The aim is to find the strain along [1-100] under uniaxial stress at which the transverse strain of Cd6Te4SeS (P3) reaches −0.389 %, within 0.080 %. This is determined by calculations with PET-OMAD-S in UPET 0.3.1. The admissible settings for a run are limited to -2.4, -1.2, +1.2 and +2.4 %.

At +2.4 %, the first run yields −0.860 %. At this stage the result was too low. It is known that a crystal that is stretched in one direction usually shrinks across it. Accordingly, the search moved to −1.2 %, where the calculated value was 0.410 %.

A straight line through the last two runs reaches the target at about +1.1 %. The nearest available setting, +1.2 %, gives −0.423 %. As this is within the tolerance of the target value, no further runs were made. The search required three runs.